The target is a mean nearest-neighbour distance of 1.947 Å for MgH2 (rutile), with a tolerance of 0.001 Å. The strain along [110] under uniaxial stress is varied, and each setting is calculated with AM05 in ABINIT. Only the values -1, -0.5, 0, +0.5 and +1 % can be sampled in the calculations.

The first run, at 0 %, gives 1.939 Å. The value is too low at this point. We moved to +1 %, since stretching a crystal usually moves its atoms apart. The new value is 1.947 Å. This result lies close enough to the target of 1.947 Å. The search stops after two runs.